The question here is what share of Ca replaced by Sr brings the Debye temperature of Ca3AsBr3 (Pm-3m) to 253 K, to within 3 K. Calculations with PET-OMat-S in UPET 0.3.1 answer it. The settings we could run are 0, 33.3, 66.7 and 100 %. Nothing in between was computed.

At 66.7 % the result is 237 K. That's too low, and one run doesn't show which way to go, so the next is at 100 %. It gives 225 K.

The last two runs, joined by a straight line, hit the target at roughly 22 %. 33.3 % is the nearest setting I can use, and it gives 252 K. Good enough. The search ends here, after three runs in total.

Here are all the runs described above, in the order they were made.

```
share replaced (%)	elastic Debye temperature (K)
66.7	237
100	225
33.3	252
```